# Using pressure to adjust the density of Ta3Ni2Si (Fd-3m)

The goal is a density of 13.28 g/cm³ for Ta3Ni2Si (Fd-3m), with a tolerance of 0.03 g/cm³. We vary the pressure and calculate each case with MACE-MPA-0 in MACE. Runs can only be made at 0, 2.5, 5, 7.5 and 10 GPa.

At 0 GPa, the starting point, the value comes out as 13.09 g/cm³. Here the result is too low. Since pressure raises the density, we can tell where to look rather than guess. The next run uses 2.5 GPa, and it yields 13.23 g/cm³. The last step went the right way but not far enough. The next run goes further, to 5 GPa, and gives 13.37 g/cm³. The settings 2.5 GPa and 5 GPa are neighbours, and the target of 13.28 g/cm³ lies between their results. Neither result is within the tolerance, though. The closest is 2.5 GPa, with 13.23 g/cm³. A straight line between the two results reaches the target at about 3.4 GPa.